We now ask at which thickness of a film with (110) faces the electron affinity of MgSiN2 (I-42d) reaches 2.83 eV, to within 0.02 eV, and we answer this with calculations using PW91 in Quantum ESPRESSO 7.5. All crystal structures had first been relaxed with PBE, and the calculations were then carried out on those structures. Here the choice is limited: a run can be performed at 4.9, 6.5, 8.2 and 9.8 Å, and at no other setting.

The first run, at 6.5 Å, gives 2.93 eV. Since the result is too high and one point does not reveal the direction, we try 8.2 Å next and obtain 2.84 eV. This meets the target of 2.83 eV within the tolerance, which brings the search to an end.